### Looking through crystals of three elements for the right effective hole mass

To find which of 13 crystals of three elements has an effective hole mass within 0.1 mₑ of 2.2 mₑ, I calculated the candidates in turn with WC, using SIESTA 5.4.2.

For each candidate, the band gap is known from calculations done before:

```
candidate,structure,band gap (eV)
RbBiO2,R-3m,0.76
ZrHgN2,R-3m,0.53
CuAg3I4,P-43m,1.29
Mg2ZrO4,spinel,4.46
TaAlO4,Cmmm,1.77
HfSiO4,I4_1/amd,5.26
GaAlP2,Cm,1.47
Cs2BrCl,Heusler,4.93
Ge2N2O,Cc,2.48
GaAlAs2,Cm,1.05
Zr3Si3N8,R-3m,0.94
Zn2AsI,R3m,0.32
K2Sn2O3,I2_13,1.02
```

For crystals of three elements, previous results suggest that a larger band gap tends to mean a larger effective hole mass, and I picked candidates accordingly.

The first candidate was GaAlAs2. Its effective hole mass is 0.2 mₑ. As the last result was too low, the search moved to a larger band gap and took Cs2BrCl (4.93 eV), giving 1.1 mₑ. That was too low. I tried HfSiO4 next, with a band gap of 5.26 eV, which is larger, and found 2.2 mₑ. So this one fits, and I did not need to look further.